Searching crystals of space group P-6m2 for a crystal with a given maximum zone-centre phonon frequency without LO shift

Which of 8 crystals of space group P-6m2 has a maximum zone-centre phonon frequency without LO shift of 151.77 cm⁻¹, within 20.00 cm⁻¹? We calculate the maximum zone-centre phonon frequency without LO shift one candidate at a time with PBE in VASP 6.6.1. The table shows the mean nearest-neighbour distance of every candidate, taken from earlier calculations.

<table>
<tr><th>candidate</th><th>mean nearest-neighbour distance (Å)</th></tr>
<tr><td>RbCa4AsO3</td><td>2.399</td></tr>
<tr><td>La2Be3P4</td><td>2.303</td></tr>
<tr><td>Sc4GaIn</td><td>2.924</td></tr>
<tr><td>CsBa2AsBr2</td><td>3.455</td></tr>
<tr><td>RbPb2PBr2</td><td>3.190</td></tr>
<tr><td>Cu2TeSe</td><td>2.641</td></tr>
<tr><td>VWC2</td><td>2.053</td></tr>
<tr><td>Na4NCl</td><td>2.599</td></tr>
</table>

For crystals of space group P-6m2, earlier results show that the maximum zone-centre phonon frequency without LO shift mostly falls as the mean nearest-neighbour distance rises, with a larger mean nearest-neighbour distance giving a lower maximum zone-centre phonon frequency without LO shift. This steers the search. We start with VWC2, which gives 739.08 cm⁻¹. Too high. We therefore turn to CsBa2AsBr2, whose mean nearest-neighbour distance is larger at 3.455 Å, and obtain 151.57 cm⁻¹. The result identifies this crystal as the one sought, which completes the search.